The aim is to find the strain along [100] under uniaxial stress at which GaTlTeSe (Fmmm) has a transverse strain of −0.23 %, within 0.04 %. Each run is a PBEsol calculation in GPAW 26.7.0. The available settings are -1.6, -0.8, +0.8 and +1.6 %, and runs at any other setting are not possible.

The first run, at −1.6 %, gives 0.46 %. Because a crystal that is stretched in one direction usually shrinks across it, a value that is too high calls for a move toward −0.8 %. That run gives 0.22 %. A straight line through the last two runs reaches the target at about +0.70 %. The nearest available setting is +0.8 %, which gives −0.22 %. This meets the target: +0.8 % gives −0.22 %.